## Shear strain between [11-20] and [0001] needed for a given mean nearest-neighbour distance in Sb2TeSe2 (R3m)

We search for the shear strain between [11-20] and [0001] that brings the mean nearest-neighbour distance of Sb2TeSe2 (R3m) to 2.932 Å. The tolerance is 0.001 Å. All runs use rev-vdW-DF2 in VASP 6.6.1. The runs are limited to 0, +1.2, +2.4 and +3.6 %.

A run at +3.6 % comes first. It gives 2.919 Å.

The first run at an extreme setting gave a value that was too low. This leaves settings on one side only. We therefore try +1.2 %. The result is 2.928 Å.

Drawing a straight line through the last two results gives about +0.1 %. The nearest setting we can use is 0 %. There the value is 2.931 Å.

This is close enough to the target of 2.932 Å. The search is complete.